Which of 11 crystals of space group C222 has a minimum direct gap of 1.739 eV, within 0.100 eV? The minimum direct gap is calculated with HSE06 in VASP 6.6.1, one candidate at a time. All structures had been relaxed with PBE first.

Already available for all candidates is the mean atomic mass:

\begin{tabular}{lr}
\hline
candidate & mean atomic mass (u) \\
\hline
HfSi2O6 & 36.74 \\
GaAlAs2 & 61.64 \\
Si2SnO6 & 30.10 \\
Ti2CO6 & 22.64 \\
ZrSi2O6 & 27.04 \\
TiSi2O6 & 22.23 \\
Ti2GeO6 & 29.37 \\
ZrHf2TiO8 & 52.01 \\
TiSn3O8 & 44.33 \\
Zr2GeO6 & 39.01 \\
ZrHfSi2O8 & 37.82 \\
\hline
\end{tabular}

For crystals of space group C222, earlier results link a higher mean atomic mass mostly to a smaller minimum direct gap. The next candidate is picked accordingly.

First: Si2SnO6, giving 5.005 eV. To come down, the search turns to a higher mean atomic mass: GaAlAs2 (mean atomic mass 61.64 u) yields 1.746 eV. So this crystal is the one sought.